Strain along [001] under uniaxial stress required for a target density in MgCd2HgTe4 (Cm)

MgCd2HgTe4 (Cm): the strain along [001] under uniaxial stress is sought at which the density equals 5.893 g/cm³ within 0.005 g/cm³. Runs use PBEsol in VASP. Runs are available only at -2.4, -1.2, 0, +1.2 and +2.4 %.

The first run, at 0 %, gives 5.845 g/cm³. Stretching a crystal usually lowers its density. With the value too low, the next run uses -2.4 % and gives 5.892 g/cm³. This is within tolerance. The search ends.